Which pressure gives HgH3CSO3 (C2/c) a density of 4.7 g/cm³, within 0.1 g/cm³? Calculations with r2SCAN+D3(BJ) in the unnamed code will tell us. Before guessing, remember that the setting can only be 0, 1.5, 3, 4.5 and 6 GPa, because those are the runs we are able to do.

At 0 GPa, the first calculation comes out at 4.4 g/cm³. With the value too low, and given that pressure raises the density, the next setting to try is 1.5 GPa. It gives 4.7 g/cm³. That is within the tolerance, so we stop.